## Which of the crystals that contain aluminium has the desired shear modulus

This section searches 13 crystals that contain aluminium for one with a shear modulus of 42 GPa, to within 5 GPa. Candidates are calculated one at a time with AM05 in SIESTA.

The formation energy of each candidate, known from earlier calculations, is listed in the table below.

```
candidate      structure  formation energy (eV/atom)
AlGaIn2As4         P-42m                       −0.30
ZnAl4Cu             I422                       −0.04
Al5AuS8            F-43m                       −0.90
LiAlSi      half-Heusler                       −0.16
AlNi                R-3m                       −0.42
AlInO3               R3m                       −2.24
LiAl5S8            F-43m                       −1.11
ScAlN2            P4/mmm                       −1.64
ScAlN2              R-3m                       −1.78
LiAlGe      half-Heusler                       −0.25
Al4AsP3            P-4m2                       −0.50
AlGaIn2Sb4         P-42m                       −0.11
AlN             wurtzite                       −1.49
```

Earlier results suggest a useful rule for crystals that contain aluminium: where the formation energy is higher, the shear modulus is mostly lower. The search followed this rule in choosing candidates.

Starting with AlInO3, the calculated shear modulus is 86 GPa. This is too high, so a crystal with a higher formation energy is tried next: ScAlN2 (P4/mmm), whose formation energy is −1.64 eV/atom. It gives 180 GPa. The calculation for ScAlN2 (P4/mmm) departs from the expected trend and moves away from the target. This indicates that other factors besides the formation energy play a part. The search continues with the remaining candidates. Since the result lies above the target, the next candidate should have a higher formation energy. This is AlGaIn2Sb4, with −0.11 eV/atom, and its calculation gives 24 GPa. A straight line through the last two results puts the target at a formation energy of about −0.29 eV/atom. Of the remaining candidates, AlGaIn2As4 comes nearest, with −0.30 eV/atom, and it gives 33 GPa. The last two results define a straight line that reaches the target at a formation energy of about −0.49 eV/atom. Of the candidates not yet calculated, Al4AsP3 (−0.50 eV/atom) is closest, and its result is 45 GPa. Since this lies within the tolerance, the crystal in question is the one sought, and the search stops after five runs.